Dependence of the band gap of Si3SnO8 (Pmm2) on strain along [001] under uniaxial stress

This section determines the strain along [001] under uniaxial stress required for Si3SnO8 (Pmm2) to reach a band gap of 3.153 eV within 0.020 eV. All runs were performed in the unnamed plane-wave code at the PBE level. The runs are restricted to the settings -2, -1, 0, +1 and +2 %.

The search was started at 0 %, where a value of 3.087 eV was obtained. The value falls short of the target, and with a single point the direction of change is unknown. A second calculation at -2 % gave 3.295 eV.

A linear estimate from the last two results places the target near -0.6 %. The closest available setting is -1 %, which gave 3.191 eV. No setting meets the target. The target of 3.153 eV lies between the results for the neighbouring settings -1 % and 0 %, but neither is within the tolerance. The closest result, 3.191 eV, was obtained with -1 %. Linear interpolation between the two results reaches the target at about -0.6 %.